# Searching among crystals of space group P4/nmm for a crystal with a chosen elastic constant C44

The aim is to find which of 15 crystals of space group P4/nmm has an elastic constant C44 of 49.88 GPa, within 4.00 GPa, calculating one candidate at a time with PBEsol in the unnamed code.

Earlier calculations already provide mean nearest-neighbour distance for all candidates, summarised in this table.

| candidate | mean nearest-neighbour distance (Å) |
|---|---|
| TiCuW | 2.618 |
| VWN | 2.091 |
| RuSiGe | 2.414 |
| KAgTe | 3.080 |
| ThSO | 2.565 |
| NaZnP | 2.638 |
| ZrTiCu | 2.682 |
| ZrCoGe2 | 2.535 |
| ZrHfN2 | 2.241 |
| ThInTe | 3.122 |
| ZrTiSi | 2.689 |
| ZrTiGe | 2.624 |
| KLaHfO4 | 2.159 |
| ZrSiS | 2.589 |
| ThBiTe | 3.212 |

For crystals of space group P4/nmm, earlier results indicate that elastic constant C44 mostly falls where mean nearest-neighbour distance is larger. The search uses this to pick candidates.

1. The first candidate is NaZnP, with an elastic constant C44 of 26.28 GPa.
2. Too low. Next is RuSiGe, whose mean nearest-neighbour distance of 2.414 Å is smaller, with a result of 60.20 GPa.
3. Next, ZrCoGe2 is chosen, since its mean nearest-neighbour distance of 2.535 Å lies nearest to the 2.482 Å given by a straight line through the last two results. It gives 105.20 GPa.
4. The result for ZrCoGe2 moved away from the target, against the rule of thumb, so mean nearest-neighbour distance is not all that counts. The search goes on. Since the result is too high, ZrTiGe is chosen next for its larger mean nearest-neighbour distance of 2.624 Å, and it gives 53.38 GPa.

Here the result is within the tolerance around the target 49.88 GPa, so this is the crystal sought.